Selection among crystals of space group I-4 by band gap

Among 10 crystals of space group I-4, one with a band gap of 1.2 eV is sought. The tolerance is 0.1 eV. Calculations run one by one with Quantum ESPRESSO 7.5 and PBE. The structures used here come from an earlier relaxation with LDA.

The following table lists each candidate with its mean atomic mass.

\begin{tabular}{lr}
\hline
candidate & mean atomic mass (u) \\
\hline
ZnAlInS4 & 48 \\
Hg2GeSe4 & 113 \\
ZnAlBiS4 & 61 \\
Pd3Sb & 110 \\
ZnAlBS4 & 33 \\
Pd3P & 88 \\
ZnAlGaS4 & 41 \\
Sc2CdS4 & 47 \\
YInAg2Te4 & 116 \\
SrTiSnPbO6 & 56 \\
\hline
\end{tabular}

The choice of candidate follows a rule for crystals of space group I-4. In earlier results, a higher mean atomic mass mostly came with a smaller band gap.

The first candidate is Pd3P. Its band gap comes out as 0.0 eV.

This is below the target. The next candidate should have a lower mean atomic mass. The choice is SrTiSnPbO6 (56 u), which gives 2.9 eV.

The target is lower. Hence ZnAlBiS4 is tried, whose mean atomic mass is higher at 61 u. Its value is 1.2 eV.

The crystal matches the target within the tolerance. No further candidates are needed.